The aim is to find the biaxial strain in the (11-20) plane at which the phonon-limited hole mobility at 300 K of MgAl2C2 (P-3m1) equals 64.74 cm²/(V s) to within 0.70 cm²/(V s). Calculations were performed with PBEsol in Quantum ESPRESSO. Mobilities combine HSE06 bands (VASP) with GGA electron–phonon couplings (Quantum ESPRESSO). Within this data set, the setting takes the values -1.6, -0.8, 0, +0.8 and +1.6 % only.

At 0 %, the first calculation yields 55.44 cm²/(V s).

The result lies below the target. A second run at -0.8 %, needed to establish the direction, gives 60.18 cm²/(V s).

A linear estimate based on the last two runs gives about -1.57 %. Of the available settings, -1.6 % is closest. It yields 64.92 cm²/(V s).

The result agrees with the target of 64.74 cm²/(V s) within the tolerance, so no further runs were made.